At what biaxial strain in the (0001) plane would the mean nearest-neighbour distance of Sc2AlGaO6 (P-6m2) reach 1.910 Å, within 0.001 Å? Calculations with LDA in VASP were used to find out. Only a fixed set of settings was available for the simulations: -3, -2, -1 and 0 %.

A first calculation at 0 % yielded 1.922 Å. The value so far was too high. Since stretching a crystal usually moves its atoms apart, the next run used -2 %, which gave 1.915 Å.

Drawing a straight line through the two latest results suggested about -3.4 %. The nearest setting, -3 %, gave 1.910 Å. That was close enough to 1.910 Å, and the search ended after three runs.